Using Quantum ESPRESSO 7.5 with PBE, I determine at which biaxial strain in the (110) plane the density of CuCl (zinc blende) is 4.117 g/cm³, to within 0.005 g/cm³. My calculations are restricted to the settings -1.5, -0.75, 0, +0.75 and +1.5 %, so I cannot evaluate any value in between.

My first calculation is at 0 %, with a result of 4.127 g/cm³.

The result so far is too high. Since stretching a crystal usually lowers its density, I move to +1.5 %, which gives 4.085 g/cm³.

With the target between the values at 0 % and +1.5 %, the next run is at +0.75 %. It yields 4.103 g/cm³.

Result of the search: no setting qualifies. The target of 4.117 g/cm³ sits between the values from 0 % and +0.75 %, two neighbouring settings, and both miss the tolerance. The best I have is 0 %, at 4.127 g/cm³. A straight line through both results crosses 4.117 g/cm³ at about +0.31 %.